This page follows a search among 11 films that contain phosphorus for an electron affinity of 4.413 eV, within 0.040 eV. Each candidate gets its own LDA calculation in Quantum ESPRESSO 7.5. Previous calculations supply the band gap for all candidates. We list them here.

| candidate | crystal structure | film | band gap (eV) |
|---|---|---|---|
| Al5SbAs3P(11-20) | R3m | 8.1 Å | 0.88 |
| InBP2(11-20) | R3m | 3.6 Å | 1.13 |
| InP(110) | zinc blende | 12.4 Å | 1.02 |
| In2SbP(11-20) | P3m1 | 4.3 Å | 1.49 |
| Al2Ga3P5(010) | Cm | 5.7 Å | 0.32 |
| AlGa4As3P2(11-20) | R3m | 7.8 Å | 0.95 |
| Al2Ga2In2As5P(11-20) | – | 8 Å, P at the surface | 1.04 |
| AlGa4P5(11-20) | R3m | 3.8 Å | 1.78 |
| In3AsP2(100) | Imm2 | 6.3 Å | 0.39 |
| RuP4(001) | P-1 | 18.5 Å | 0.34 |
| Al3GaAsP3(11-20) | R3m | 3.9 Å | 1.96 |

Earlier results for films that contain phosphorus suggest a rule of thumb. If the band gap is larger, the electron affinity is mostly smaller, and this steers the search. Our first calculation, for Al2Ga3P5(010), yields 5.361 eV. The result is too high. Next comes In2SbP(11-20), whose band gap is larger at 1.49 eV, and it yields 3.921 eV. Fitting a straight line to the last two results gives about 1.09 eV for the band gap. The closest candidate left is InBP2(11-20) (1.13 eV), which yields 4.417 eV. The search therefore ends with this crystal as the one we are looking for.